Using GPAW 26.7.0 with PBE, we change the biaxial strain in the (010) plane for TiTaAl6 (Cmmm) until its volume per atom lies within 0.08 Å³ of 15.26 Å³. Calculations are limited to the settings -3, -1.5, 0, +1.5 and +3 %.

At −1.5 %, the first result is 15.59 Å³. So far the result is too high, and stretching a crystal usually gives it more volume. The search therefore moves to −3 % and obtains 15.21 Å³. The result is close enough to 15.26 Å³, and the search ends here. By interpolation, the setting for exactly 15.26 Å³ is about −2.80 %.